We want the pressure at which B3AsPN (Cm) has a band gap of 0.57 eV, give or take 0.02 eV. I used GFN1-xTB in tblite 0.8.0 to find it. Any run would have to use one of 0, 2.5, 5 and 10 GPa.

At 10 GPa, the first result is 0.64 eV.

My first run sat at the very end of the available settings. Its value came out too high. So the search can only move in one direction. I ran 5 GPa next. The result is 0.52 eV.

So there is no setting that works. 0.57 eV lies between what 5 GPa and 10 GPa give, and they are adjacent. Both results are outside the tolerance. Of the two, 5 GPa is closer at 0.52 eV. A straight-line estimate gives about 7.1 GPa for the target.